Calculations with MACE-MPA-0 in MACE 0.3.16 are used to find, among 12 crystals of space group Cmcm, a crystal with a density of 4.57 g/cm³, within 0.30 g/cm³. The candidates are treated one at a time. Each candidate is listed below together with its mean atomic mass, which is already known.

```
candidate	mean atomic mass (u)
SrBeO2	32.16
TaVO5	44.56
Ba4BiP	131.55
ZrAl2O5	28.15
Re3B	142.36
Ba4BiAs	138.87
CaSi	34.08
Y3TaO7	50.88
TaNb2N3	68.13
SrBiBrO2	81.70
CeNiSi2	63.75
Ba4BiSb	146.68
```

The choice of candidates draws on earlier results for crystals of space group Cmcm, which indicate that a higher mean atomic mass mostly goes together with a higher density. For CaSi, the first crystal considered, the density comes out as 2.40 g/cm³. Since the result falls short of the target, the next candidate is chosen with a higher mean atomic mass. This is CeNiSi2, with a mean atomic mass of 63.75 u, and its calculation yields 6.17 g/cm³. Linear estimation from the two latest results indicates a mean atomic mass of about 51.16 u. Of those remaining, Y3TaO7 (50.88 u) is the nearest, and it gives 6.23 g/cm³. The result for Y3TaO7 moved away from the target, contrary to the rule of thumb, which shows that the mean atomic mass is not the only factor. Since the result exceeds the target, the next candidate is chosen with a lower mean atomic mass. This is TaVO5, with a mean atomic mass of 44.56 u, and its calculation yields 4.39 g/cm³. With this result, the crystal sought has been found, the target of 4.57 g/cm³ having been met after four runs.